## Search over biaxial strain in its plane for the ionisation energy of BiCl3 (single layer)

The question was at which biaxial strain in its plane the ionisation energy of BiCl3 (single layer) reached 7.663 eV, within 0.002 eV. It was answered with PBEsol+D3 calculations in GPAW. Runs were available for -2.4, -1.2, 0, +1.2 and +2.4 %, and only for these.

Starting at 0 %, the calculation returned 7.624 eV. The value was below the target. With one run only the direction was unknown, so −1.2 % was tried next, giving 7.582 eV.

A straight line through the last two runs reached the target at about +1.1 %. The nearest available setting was +1.2 %, which gave 7.659 eV. The step had been in the right direction but too short. The next run, at +2.4 %, went further and gave 7.664 eV. With this the target of 7.663 eV was met within the tolerance, and the search stopped.